We are given 16 crystals of space group C2/m that contain oxygen. We look for one whose band gap equals 3.071 eV to within 0.200 eV. Each candidate is calculated separately with PBEsol in Quantum ESPRESSO 7.5. Earlier calculations provide one number per candidate, the formation energy. The table shows them.

| candidate | formation energy (eV/atom) |
|---|---|
| Li3La2YO6 | -2.80 |
| Y2InCu3O6 | -1.99 |
| Na2IrO3 | -1.23 |
| BaCO3 | -2.33 |
| YScO3 | -3.56 |
| Li3NbCo2O6 | -1.81 |
| Ba2Cu3AgO4 | -1.32 |
| LaAlCu2O4 | -2.04 |
| InAgO | -0.41 |
| Zr3Hf2O10 | -3.53 |
| Sc2Ti2O7 | -3.38 |
| Hf2In2O7 | -2.57 |
| Mn3Zn2O8 | -1.69 |
| Zn2SbAsO7 | -1.30 |
| CrPdO2 | -1.40 |
| In3Ag5O4 | -0.22 |

For crystals of space group C2/m that contain oxygen, earlier results link the formation energy to the band gap. A higher formation energy mostly comes with a smaller band gap. The search follows this trend. We start with Li3NbCo2O6. The calculation gives 0.000 eV. Too low. Next comes YScO3, with a lower formation energy of -3.56 eV/atom. It yields 3.828 eV. From the last two points, a straight line predicts a formation energy of roughly -3.21 eV/atom. The nearest remaining crystal is Sc2Ti2O7, with -3.38 eV/atom. It yields 3.689 eV. That value is too high. A higher formation energy should help, so we try Hf2In2O7 (-2.57 eV/atom). The result is 2.612 eV. A linear estimate from the last two results suggests a formation energy of about -2.92 eV/atom. Among those left, Li3La2YO6 is nearest, at -2.80 eV/atom. Its result is 3.135 eV. The value matches the target within the tolerance. This crystal is the one sought, found after five runs.